## Finding the pressure that gives H4C5 (P2_1/c) a wanted volume per atom

Using HSE06+D3 in VASP, we calculate the volume per atom of H4C5 (P2_1/c) at several values of the pressure until it reaches 8.838 Å³, within 0.050 Å³. Here the available settings are 0, 0.5, 1 and 1.5 GPa, and results exist for no others.

The search opens with a run at 0.5 GPa, which gives 9.142 Å³. As the value we have is too high, we use the fact that pressure lowers the volume per atom to decide where to go next. This points to 1.5 GPa, for which the calculation gives 8.607 Å³. A straight line through the last two runs reaches the target at about 1.07 GPa. The nearest available setting is 1 GPa, which gives 8.839 Å³. With this result inside the tolerance, the search is finished.

Each run mentioned above appears once in the table that follows, in the order it was done.

| pressure (GPa) | volume per atom (Å³) |
|---|---|
| 0.5 | 9.142 |
| 1.5 | 8.607 |
| 1 | 8.839 |